Calculations with PBEsol in VASP 6.6.1 are used to find the biaxial strain in the (110) plane at which the mean nearest-neighbour distance of YO (zinc blende) comes to 2.2733 Å, allowing a deviation of 0.0020 Å. The available settings are restricted to -2, -1, 0, +1 and +2 %, and no intermediate values can be computed.

A first calculation at 0 % yields 2.2606 Å. The next run uses +2 % and gives 2.2737 Å. This setting was chosen because the value so far was too low, and stretching a crystal usually moves its atoms apart. The result is thus close enough to the target, and the search is complete after two runs. Exactly 2.2733 Å would, on interpolation between the runs, correspond to a setting of about +1.94 %.